A search among crystals of space group Immm for a chosen mean nearest-neighbour distance

PBE calculations in VASP, done one candidate at a time, are used to find which of 12 crystals of space group Immm has a mean nearest-neighbour distance within 0.0300 Å of 2.0793 Å. For all candidates, the mean atomic mass is known in advance:

| candidate | mean atomic mass (u) |
|---|---|
| ZrTi2N3 | 38.16 |
| MgMn3F8 | 28.43 |
| ZrHf4N5 | 87.52 |
| ZrNiGe2 | 73.79 |
| Mg2SnTe3 | 91.69 |
| LuY2N3 | 65.80 |
| Li3Ag2F5 | 33.16 |
| Sc3SN2 | 32.49 |
| MnFeCo2 | 57.16 |
| Al6Co2Pt | 52.76 |
| YSc6N7 | 32.62 |
| Ag2Pd | 107.39 |

The choice is guided by earlier results for crystals of space group Immm, in which a higher mean atomic mass mostly goes with a larger mean nearest-neighbour distance.

1. We start with Al6Co2Pt, which gives 2.4600 Å.
2. Because the last result is too high, the next choice is MgMn3F8, a crystal with a lower mean atomic mass (28.43 u). It gives 2.0620 Å.

This matches the target of 2.0793 Å within the tolerance, so this crystal is the one we were looking for, found after two runs.